Finding the pressure that gives Si5Ge (Pmma) a target volume per atom

Goal: a volume per atom of 20.55 Å³ for Si5Ge (Pmma), within 0.05 Å³, by varying the pressure. All runs use SevenNet-0 in SevenNet 0.13.0. Only the settings 0, 1.5, 3 and 4.5 GPa are available for runs.

At 0 GPa, the first calculation gives 20.87 Å³. The value is too high, and pressure lowers the volume per atom. The next setting is therefore 1.5 GPa, with a result of 20.52 Å³.

With this result inside the tolerance, the search for 20.55 Å³ is complete. An exact value of 20.55 Å³ would lie at about 1.37 GPa, by interpolation.